Which of 11 crystals of two elements has a shear modulus of 59.26 GPa, within 6.00 GPa? We calculate the shear modulus one candidate at a time with WC in SIESTA 5.4.2.

We start from the volume per atom of each candidate, which earlier calculations provide. These values appear in the table below.

| candidate | structure | volume per atom (Å³) |
|---|---|---|
| Al2S3 | R-3c | 17.4 |
| HfRu | CsCl type | 16.6 |
| ScN | rock salt | 11.2 |
| CuAu3 | Cu3Au type | 15.8 |
| RbH | rock salt | 26.1 |
| CuAg3 | Cu3Au type | 15.6 |
| TiC | rock salt | 10.0 |
| ZnO | rock salt | 9.7 |
| Ga2Pt | antifluorite | 17.7 |
| BeO | zinc blende | 6.9 |
| NaGe2 | CdI2 type | 23.8 |

For crystals of two elements, earlier results link a larger volume per atom to a lower shear modulus in most cases, and we pick candidates accordingly. Our first calculation, for ScN, yields 167.54 GPa. We need a lower result, so we take NaGe2, with a larger volume per atom of 23.8 Å³. The calculation gives 16.11 GPa. The result is too low. Next comes Al2S3, whose volume per atom is smaller at 17.4 Å³, and it yields 56.82 GPa. So this crystal is the one we look for, found after three runs.